## SiC (wurtzite): density controlled by biaxial strain in the (0001) plane

We sought the biaxial strain in the (0001) plane at which the density of SiC (wurtzite) reaches 3.12 g/cm³ within 0.01 g/cm³, using PBEsol calculations in VASP. Calculations are available only at the following settings: -0.8, 0, +0.8 and +1.6 %.

The first setting, 0 %, gives a value of 3.21 g/cm³. Because stretching a crystal usually lowers its density, a value that is too high indicates on which side the target lies. The next run was therefore made at +1.6 % and yielded 3.12 g/cm³. With 3.12 g/cm³ at +1.6 %, the target of 3.12 g/cm³ is reached after two runs.